The strain along [001] under uniaxial stress at which SrTiO3 (cubic perovskite) attains a maximum zone-centre phonon frequency without LO shift of 508 cm⁻¹, within 1 cm⁻¹, is sought through calculations with PET-OMat-S in UPET. Values exist only at -1.5, -1, -0.5 and 0 %, with no intermediate settings.

At −1 % the result is 525 cm⁻¹. The value is too high, and one run does not show which way to go, so 0 % is tried next: 509 cm⁻¹. With 509 cm⁻¹ at 0 %, the target of 508 cm⁻¹ is met in two runs.